This search looks for the biaxial strain in the (0001) plane that gives PtMo (WC type) a maximum zone-centre phonon frequency without LO shift of 320.9 cm⁻¹, with a tolerance of 2.0 cm⁻¹. All runs use MEAM in LAMMPS. Runs are available only at -3, -2, -1 and 0 %.

The first run, at 0 %, gives 352.2 cm⁻¹.
The starting setting lay at the limit of the range, and its value exceeded the target. All remaining candidates lay on one side of it. -1 % was tried next and gave 337.9 cm⁻¹.
A linear estimate from the last two results puts the target near -2.2 %. The closest setting is -2 %, which gives 321.3 cm⁻¹.
With 321.3 cm⁻¹ at -2 %, the target of 320.9 cm⁻¹ is met after three runs.